Determination of the pressure that sets the change in volume per atom of La (P6_3/mmc)

Calculations with PBEsol in the unnamed plane-wave code determine which pressure brings the change in volume per atom of La (P6_3/mmc) to -3.469 %, within 0.200 %. The available settings are restricted to 0.5, 1, 1.5 and 2 GPa.

A first calculation at 2 GPa gives -6.483 %. The first run used the outermost setting and gave a value that is too low. Only settings on one side remain, so the next run uses 1.5 GPa. It gives -4.996 %.

A straight line through the two latest results gives about 0.99 GPa. The nearest setting that can be used is 1 GPa. It gives -3.427 %. The target is met at 1 GPa, with -3.427 %, after three runs.

All runs are collected in the following table in chronological order.

```
pressure (GPa)  change in volume (%)
2                             -6.483
1.5                           -4.996
1                             -3.427
```